Using SevenNet with SevenNet-l3i5, we search for the biaxial strain in the (001) plane giving Al8Cu2PtRu (C2) a volume per atom of 15.53 Å³, within 0.01 Å³. Only the settings -0.5, 0, +0.5 and +1 % are available for runs.

First, at +1 %: 15.58 Å³. So far the result is too high. Given that stretching a crystal usually gives it more volume, 0 % is the natural next step, and it gives 15.48 Å³. Drawing a straight line through the last two points puts the target near +0.50 %. We run the closest available setting, +0.5 %, and get 15.53 Å³. That is close enough to the target of 15.53 Å³, and the search stops here.